Selecting from crystals that contain palladium by elastic constant C11

Among 9 crystals that contain palladium, we look for an elastic constant C11 of 106.24 GPa, allowing 6.00 GPa. Candidates are calculated one after another with PBE in VASP. Earlier calculations give the formation energy of each candidate, listed below.

| candidate | structure | formation energy (eV/atom) |
|---|---|---|
| Cd3Pd | Cu3Au type | -0.202 |
| CdPd | CsCl type | -0.383 |
| NiAu2Pd | P4/mmm | 0.005 |
| LiPd | CsCl type | -0.420 |
| FePd | P4/mmm | -0.055 |
| PdSe2 | Pa-3 | -0.259 |
| Zn2NiPd | P4/mmm | -0.378 |
| NiPd | WC type | 0.091 |
| Pd2TeSe | P-6m2 | -0.300 |

We are guided by a trend from earlier results for crystals that contain palladium: a higher formation energy mostly comes with a higher elastic constant C11.

1. Starting with Zn2NiPd, we obtain an elastic constant C11 of 138.72 GPa.
2. The result is above the target. Next is LiPd, with a lower formation energy of -0.420 eV/atom, giving 96.88 GPa.
3. By a linear estimate the target lies at a formation energy of about -0.411 eV/atom. CdPd (-0.383 eV/atom) is the nearest candidate left and gives 106.63 GPa.

The search ends here, since this crystal is the one that matches 106.24 GPa.